Aim of this series: pick out, from 14 crystals that contain silver, a crystal with a bulk modulus of 108.18 GPa within 5.00 GPa, calculating one candidate at a time with PBEsol in the unnamed code.

Values of formation energy from earlier calculations, one per candidate:

| candidate | structure | formation energy (eV/atom) |
|---|---|---|
| ZnCuAgSiS4 | I-4 | -0.534 |
| TaAgS3 | R3c | -0.587 |
| CuAg3 | Cu3Au type | 0.073 |
| Sc2Hf2Cu3Ag | I4mm | -0.146 |
| TiCoAg2 | P4mm | -0.035 |
| LaAg2BiSe2O2 | P4mm | -1.338 |
| VAg3 | P4/mmm | 0.216 |
| NiCu2Ag | I4/mmm | 0.127 |
| NaAgTe | P4/nmm | -0.520 |
| SrAgO2 | P4/mmm | -1.552 |
| Y4GaAgHg2 | R-3m | -0.544 |
| Ag2SnTe3 | Cmc2_1 | -0.064 |
| NiCu2Ag | P4mm | 0.114 |
| Ga2Ag2TeSe3 | Fmm2 | -0.327 |

For crystals that contain silver, earlier results showed formation energy and bulk modulus rising together: where the formation energy was higher, the bulk modulus was mostly higher as well. The candidates were chosen accordingly. First candidate: NiCu2Ag (I4/mmm). Its bulk modulus came out as 166.13 GPa. Since the value was too high, the next candidate needed a lower formation energy. TaAgS3, at -0.587 eV/atom, was run and gave 87.12 GPa. Linear estimate from the last two results: target at a formation energy of about -0.397 eV/atom. Closest remaining candidate was Ga2Ag2TeSe3 (-0.327 eV/atom). Result: 55.91 GPa. Contrary to the guide, Ga2Ag2TeSe3 gave a result further from the target, which showed that the formation energy was not all that counted. Search continued. Since the value was too low, the next candidate needed a higher formation energy. CuAg3, at 0.073 eV/atom, was run and gave 129.03 GPa. The last two results, joined by a straight line, placed the target near a formation energy of -0.041 eV/atom. The nearest candidate left, TiCoAg2 at -0.035 eV/atom, was run next and gave 136.46 GPa. The result for TiCoAg2 moved away from the target, against the rule of thumb, so the formation energy was not all that counted. The search went on. To bring the value down toward the target, a lower formation energy was tried: Sc2Hf2Cu3Ag, at -0.146 eV/atom, which gave 108.66 GPa. The value fell within the tolerance, so the search ended with this crystal.